### Finding a crystal with a given electron affinity among films with (001) faces that contain oxygen

Which of 10 films with (001) faces that contain oxygen has an electron affinity of 3.440 eV, within 0.100 eV? We calculated the electron affinity one candidate at a time with PBEsol in VASP 6.6.1. The band gap of every candidate is available from earlier calculations and is collected here.

| candidate | crystal structure | film | band gap (eV) |
|---|---|---|---|
| Mg3Ge2O5(001) | – | 10 Å, Ge at the surface | 1.9 |
| MoPbO4(001) | I4_1/a | 12.0 Å | 2.5 |
| Mg2ZnO3(001) | I4/mmm | 12.7 Å | 2.2 |
| Bi2O3(001) | P-42_1c | 5.5 Å | 2.4 |
| Ti2GeO6(001) | C2 | 11.9 Å | 3.4 |
| Ag2SeO4(001) | Fddd | 9.4 Å | 0.6 |
| LuGaO3(001) | C2/m | 11.9 Å | 1.6 |
| La5Bi5Se2O18(001) | – | 10 Å, Se at the surface | 0.2 |
| MgHf2O5(001) | Cmcm | 5.2 Å | 3.3 |
| AlGaSi2O7(001) | – | 9 Å, Ga at the surface | 4.0 |

Since films with (001) faces that contain oxygen with a larger band gap have mostly shown a smaller electron affinity in earlier results, the candidates are chosen with this in mind. The first candidate is Mg2ZnO3(001), whose electron affinity comes out as 2.357 eV. As this falls short of the target, we moved to LuGaO3(001), a crystal with a smaller band gap (1.6 eV), which gives 4.837 eV. A linear estimate from the last two results points to a band gap of about 1.9 eV. Among those left, Mg3Ge2O5(001) (1.9 eV) is closest, with a result of 3.199 eV. Taken together, the results so far and the rule guiding the search place the wanted crystal at a band gap between 1.6 eV and 1.9 eV, but none of the remaining untried candidates falls in that range. The closest result was that of Mg3Ge2O5(001), at 3.199 eV, so the search ends here after three runs without a match.